Here we go through 9 crystals of space group P-4m2, calculating the Young's modulus of one at a time with PBE in CP2K, until one reaches 39.14 GPa within 3.00 GPa. The table below lists the mean nearest-neighbour distance of each candidate, taken from earlier calculations.

```
candidate,mean nearest-neighbour distance (Å)
Cd2TeSe,2.758
Co2NCl,1.951
GeSn2C,2.399
Si3Sn,2.456
Cd2TeS,2.682
AlInAs2,2.546
Al4AsP3,2.403
InBP2,2.193
AlTlSb2,2.778
```

In earlier results for crystals of space group P-4m2, a larger mean nearest-neighbour distance usually came with a lower Young's modulus. The search makes use of this. We start with Co2NCl, which gives 76.54 GPa. We need a lower value, so we choose InBP2 with its larger mean nearest-neighbour distance of 2.193 Å. It gives 137.16 GPa. This goes against the rule of thumb, since InBP2 moved away from the target. The mean nearest-neighbour distance is clearly not the only factor, and the search goes on. We need a lower value, so we choose Cd2TeSe with its larger mean nearest-neighbour distance of 2.758 Å. It gives 36.59 GPa. The search ends here, since this crystal is the one sought.